### Finding the pressure that gives AgCl (rock salt) its wanted maximum zone-centre phonon frequency without LO shift

At which pressure does the maximum zone-centre phonon frequency without LO shift of AgCl (rock salt) reach 139.43 cm⁻¹, within 3.00 cm⁻¹? Calculations with PBE in Quantum ESPRESSO answer this. The available runs use 0, 2, 4, 6 and 8 GPa, and nothing lies in between.

A first run at 0 GPa returns 92.81 cm⁻¹. The search starts at the end of the available range, but the value there is too low. As a result, every remaining candidate lies on one side, and 4 GPa comes next. It yields 127.42 cm⁻¹.

A linear estimate from the last two runs puts the target near 5.4 GPa. We run the nearest available setting, 6 GPa, and obtain 140.38 cm⁻¹. With this value inside the tolerance, no further run is needed.